Target: a change in volume per atom of -1.1 % for SiGe (zinc blende), within 0.2 %. Calculations with LDA in the unnamed plane-wave code search over pressure. Available settings for runs: 1, 2, 3 and 4 GPa, and none in between.

At 3 GPa, the result is -3.2 %. Too low so far. With a single run the direction is unknown, so 4 GPa is tried next: -4.2 %. A linear estimate from the last two runs puts the target near 0.9 GPa. The closest setting, 1 GPa, yields -1.1 %. That meets the target of -1.1 % within tolerance. The search stops here, after three runs.